# Selection from crystals of the WC type by density

Which of 10 crystals of the WC type has a density of 3.85 g/cm³, within 0.50 g/cm³? The density is calculated with MEAM in LAMMPS 22 Jul 2025, one candidate at a time.

The table below gives the known mean atomic mass of each candidate.

```
candidate  mean atomic mass (u)
FePd                         81
CoPt                        127
CuPt                        129
TiCo                         53
CoNi                         59
NiPd                         83
CoPd                         83
NiPt                        127
MgAl                         26
NiCu                         61
```

The choice of candidates follows a trend seen in earlier results for crystals of the WC type, where a higher mean atomic mass mostly goes with a higher density.

Candidate 1 is FePd, and the result is 9.87 g/cm³. With the result too high, the search turns to a lower mean atomic mass. MgAl, with 26 u, gives 2.14 g/cm³. This is below the target, so the next candidate has a higher mean atomic mass: TiCo, with a mean atomic mass of 53 u. It gives 6.74 g/cm³. Outcome of the screening: no match. Expected range of mean atomic mass, from the results and the search rule: 26 u to 53 u. Untried candidates in that range: none. Closest computed value: 2.14 g/cm³, for MgAl.